Finding the biaxial strain in the (001) plane for a set mean nearest-neighbour distance in HfNiSi2 (Pmn2_1)

The search varies the biaxial strain in the (001) plane until the mean nearest-neighbour distance of HfNiSi2 (Pmn2_1) matches 2.4589 Å within 0.0010 Å, using WC in SIESTA. Runs are possible at 0, +0.5, +1 and +1.5 % only.

The first run, at 0 %, gives 2.4457 Å. So far the result is too low, and stretching a crystal usually moves its atoms apart. The next run therefore uses +0.5 % and yields 2.4521 Å. A straight line through the last two runs reaches the target at about +1.03 %. The nearest available setting is +1 %, and it gives 2.4588 Å. This result is close enough to 2.4589 Å, and the search ends after three runs.